**Finding the biaxial strain in the (001) plane that gives LaC2 (I4/mmm) a chosen volume per atom**

We want to know at which biaxial strain in the (001) plane the volume per atom of LaC2 (I4/mmm) comes to 17.532 Å³, allowing a deviation of 0.060 Å³. Calculations with r2SCAN in the unnamed code give the answer. Keep in mind that the settings are fixed in advance. Only -1.2, 0, +1.2 and +2.4 % can be used.

The search begins with a run at 0 %, which gives 17.132 Å³. To correct a value that is too low, we use the fact that stretching a crystal usually gives it more volume. This leads to +2.4 %, and the run gives 17.904 Å³.

Following a straight line through the last two points, the target should lie near +1.2 %. So the next run is at +1.2 %, the closest setting, and gives 17.516 Å³. This is within the tolerance, so the search ends after three runs.